For 12 crystals that contain tantalum, the aim was to find one with a density of states near the Fermi level of 0.539 states/eV per atom, within 0.030 states/eV per atom. The density of states near the Fermi level was obtained one candidate at a time, with PBEsol in SIESTA. The crystal structures had been relaxed with r2SCAN before these calculations were made. The mean atomic mass is already known for every candidate and is listed below:

| candidate | mean atomic mass (u) |
|---|---|
| Ta3Mo2 (I4/mmm) | 146.9 |
| TaCu6W (P4/mmm) | 93.3 |
| ZrTa2C3 (P-3m1) | 81.5 |
| TaNbN2 (P3m1) | 75.5 |
| Ta6InSn (Pm-3) | 164.9 |
| Ta3CN2 (Amm2) | 97.1 |
| Zr2Ta2CN (P3m1) | 95.1 |
| TaN (WC type) | 97.5 |
| TaGaO2 (R-3m) | 70.7 |
| Ta4BC (I422) | 124.4 |
| HfTaGeO6 (Imm2) | 58.7 |
| Ta4WMo5 (P4/mmm) | 138.7 |

In the search, use was made of earlier results for crystals that contain tantalum, which show that a higher density of states near the Fermi level is mostly found together with a higher mean atomic mass.

1. The first calculation was done for Ta4BC and gave a density of states near the Fermi level of 0.479 states/eV per atom.
2. Too low a result was obtained, and the next candidate, Ta4WMo5, was picked for its higher mean atomic mass of 138.7 u. Its result is 0.541 states/eV per atom.

This agrees with the target of 0.539 states/eV per atom within the tolerance, and the search was concluded with this crystal. In total, two runs were made.